The 13 films that contain magnesium are searched for a work function of 3.47 eV, within 0.05 eV, by calculating one candidate at a time with PBEsol in GPAW 26.7.0. The mean nearest-neighbour distance of each candidate is known from earlier calculations:

| candidate | crystal structure | film | mean nearest-neighbour distance (Å) |
|---|---|---|---|
| MgScGe2(010) | Amm2 | 6.1 Å | 2.6343 |
| MgAu(110) | CsCl type | 6.9 Å | 2.7848 |
| MgNi(110) | CsCl type | 8.5 Å | 2.5577 |
| Mg3Ni2O5(001) | – | 10 Å, Ni at the surface | 2.0686 |
| Ca5Mg2(110) | – | 14 Å, Mg at the surface | 3.4310 |
| MgCuSn(110) | half-Heusler | 6.5 Å | 2.6220 |
| LiMgSn(110) | half-Heusler | 4.5 Å | 2.8358 |
| Li2Mg3Au(10-10) | P-3m1 | 4.0 Å | 2.7944 |
| MgInPd6(100) | – | 8 Å, Mg at the surface | 2.7055 |
| MgSc2Al(110) | Heusler | 4.9 Å | 2.9266 |
| LiMgPdSn(110) | F-43m | 4.5 Å | 2.6877 |
| MgPb(100) | C2/m | 11.0 Å | 3.1148 |
| MgIn2Pb3(010) | – | 10 Å, Mg at the surface | 3.1237 |

In earlier results for films that contain magnesium, the work function is mostly smaller where the mean nearest-neighbour distance is larger. Candidates are chosen accordingly.

The first candidate is Mg3Ni2O5(001), with a work function of 4.60 eV.

To bring the value down, LiMgSn(110) with a larger mean nearest-neighbour distance (2.8358 Å) is calculated next: 3.44 eV.

This crystal meets the target 3.47 eV within the tolerance and ends the search after two runs.